**Value of the biaxial strain in the (001) plane for a chosen in-plane stress in CdO (rock salt)**

The in-plane stress of CdO (rock salt) should reach 3.81 GPa, within 0.40 GPa. The biaxial strain in the (001) plane needed for this is found from r2SCAN calculations in the unnamed plane-wave code. Calculations are available only at the following settings: -2, -1, +1 and +2 %.

A first run is made at -1 %. It gives -2.36 GPa. The result is too low, and because more stretching needs more tensile stress, the next setting is +2 %. It yields 3.75 GPa. The result meets the target of 3.81 GPa within the tolerance, so no further run is needed. The search took two runs.